The task is to find a minimum direct gap of 5.5 eV, within 0.1 eV, among 15 crystals of space group P3m1. Candidates are calculated one at a time using HSE06+D3(BJ) in VASP 6.6.1. Before these calculations, all structures were relaxed with a different method, PBEsol. For every candidate, the mean atomic mass is known beforehand and given below.

| candidate | mean atomic mass (u) |
|---|---|
| Zn5SnS6 | 53 |
| ZnCdSe2 | 84 |
| In3AsP2 | 80 |
| CdZnS2 | 60 |
| Cd2HgSeS2 | 95 |
| ZnBeTeSe | 70 |
| AgSbSe2 | 97 |
| MgZn5S6 | 45 |
| AlInSbAs | 85 |
| CdPbTeSe | 132 |
| AlIn2SbAs2 | 88 |
| Mg2TeS | 52 |
| LuCuBrN | 83 |
| CaGaSiH | 35 |
| AlB2N3 | 15 |

The choice is guided by earlier results for crystals of space group P3m1: where the mean atomic mass is higher, the minimum direct gap is mostly smaller.

We begin with LuCuBrN, which gives 3.4 eV.

The value is short of the target, so we pick MgZn5S6, whose mean atomic mass is lower at 45 u. The calculation gives 3.5 eV.

Too low. The next choice is AlB2N3, whose mean atomic mass of 15 u is lower, and its result is 5.6 eV.

With this, the crystal that was looked for is found.